Matching a target maximum atomic spin moment within crystals that contain rhenium

I look for a maximum atomic spin moment of 0.773 μB, within 0.050 μB, among 10 crystals that contain rhenium. Each candidate is calculated separately with LDA in VASP 6.6.1. The volume per atom of every candidate is already known from earlier calculations. I list them here.

| candidate | structure | volume per atom (Å³) |
|---|---|---|
| TiFeIrRe | P4mm | 13.26 |
| Mn3Re3Sn2 | Pm | 14.18 |
| ReMoSeS3 | P3m1 | 17.45 |
| TiFeNiRe | P4mm | 12.30 |
| ZrReTe2S2 | P-6m2 | 21.87 |
| ReWSeS3 | P3m1 | 17.66 |
| TiFeRhRe | P4mm | 13.13 |
| TiFeCoRe | P4mm | 12.24 |
| ReMoSe2S2 | P-6m2 | 18.36 |
| NbReSe3S | P3m1 | 19.29 |

I rely on a trend seen in earlier results for crystals that contain rhenium: a larger volume per atom usually means a smaller maximum atomic spin moment.

The first calculation, for ReWSeS3, gives 0.000 μB. Too low a result was obtained, and the next candidate, Mn3Re3Sn2, was picked for its smaller volume per atom of 14.18 Å³. Its result is 2.463 μB. The last two results, joined by a straight line, point to a volume per atom of about 16.57 Å³. I pick ReMoSeS3, at 17.45 Å³, and get 0.179 μB. I made three runs in total and found nothing. Judging by those results and the search rule, the wanted volume per atom lies between 14.18 Å³ and 17.45 Å³. I have no untried candidate there. The closest I got was 0.179 μB, for ReMoSeS3.